Target: a volume per atom of 13.94 Å³ (tolerance 0.02 Å³) for Ir (fcc), adjusted through the uniaxial strain along z. Method: r2SCAN, the unnamed code. Within this data set, the setting takes the values -3, -2.5, -2, -1.5, -1, -0.5 and 0 % only.

At 0 %, the first calculation yields 14.21 Å³. The value obtained so far is too high, and stretching a crystal usually gives it more volume. The search therefore moved to −1 %, where the result is 14.07 Å³. Drawing a straight line through the last two points places the target at about −1.93 %. The run at −2 %, the nearest available setting, gives 13.93 Å³. This meets the target within the tolerance, so the search terminates.